Selecting from crystals of two elements by longitudinal speed of sound

We seek, among 12 crystals of two elements, one with a longitudinal speed of sound of 2.7 km/s (tolerance 0.1 km/s). Candidates are calculated one by one with PBEsol in VASP.

For reference, earlier calculations provide the volume per atom of every candidate:

```
candidate,structure,volume per atom (Å³)
In2Ni,antifluorite,19.20
TiO2,P6_222,19.71
MnNi3,Cu3Au type,10.76
AgI,wurtzite,33.50
Ta3W,P4/mmm,17.09
GaRh,CsCl type,13.44
CO2,P4_12_12,7.57
AlPd,CsCl type,14.09
EuB6,Pm-3m,10.04
PtSi,Pnma,14.89
CuIr,P4/mmm,12.91
Hf3Pd5,P4/mmm,16.75
```

Among crystals of two elements, a larger volume per atom has mostly gone with a lower longitudinal speed of sound in earlier results, and we use this to choose. The calculation for AlPd, taken first, gives 5.6 km/s. Above target, so the next candidate has a larger volume per atom. This is TiO2, at 19.71 Å³, giving 6.6 km/s. TiO2 does not follow the rule of thumb: its result lies further from the target. Other factors besides the volume per atom matter, and we continue. Since the value exceeds the target, we choose a larger volume per atom: AgI (33.50 Å³), which gives 2.7 km/s. The result agrees with the target of 2.7 km/s within the tolerance, so this is the crystal sought.